**The hunt for a set minimum direct gap among crystals that contain gallium**

Which of 10 crystals that contain gallium has a minimum direct gap of 1.726 eV, within 0.050 eV? Calculations with PBEsol in Quantum ESPRESSO, one candidate at a time, can find out.

Earlier calculations already give the volume per atom of each candidate, as the table shows.

| candidate | structure | volume per atom (Å³) |
|---|---|---|
| AlGa3P3N | Pmm2 | 17.393 |
| AlGaAg2S4 | I-4 | 20.815 |
| YAlGa2P4 | Pm | 22.616 |
| ZnGaTlO4 | R3m | 12.250 |
| GaAgSeS | I2_12_12_1 | 22.508 |
| Ga4CdAs4S | R3m | 23.044 |
| AlGaB2P4 | P-42m | 15.562 |
| YGaN2 | I4_1/amd | 12.250 |
| La2ScGaO6 | P4/mmm | 12.308 |
| GaCuO2 | P6_3/mmc | 10.918 |

For crystals that contain gallium, earlier calculations suggest that the minimum direct gap is mostly smaller when the volume per atom is larger. The choice of candidates follows that trend. To begin, YAlGa2P4 is calculated. Its minimum direct gap is 1.078 eV. Below the target, then. Next in line is AlGaAg2S4, chosen for its smaller volume per atom of 20.815 Å³, and it gives 1.370 eV. A straight line through the last two results puts the target at a volume per atom of about 18.619 Å³. Of the candidates left, AlGa3P3N comes nearest (17.393 Å³), and it gives 0.595 eV. The result for AlGa3P3N moved away from the target, against the rule of thumb, so volume per atom is not all that counts. The search goes on. Since the value is below the target, GaCuO2 follows, its volume per atom of 10.918 Å³ being smaller. It returns 1.706 eV. This is the crystal the search was looking for, found after four runs.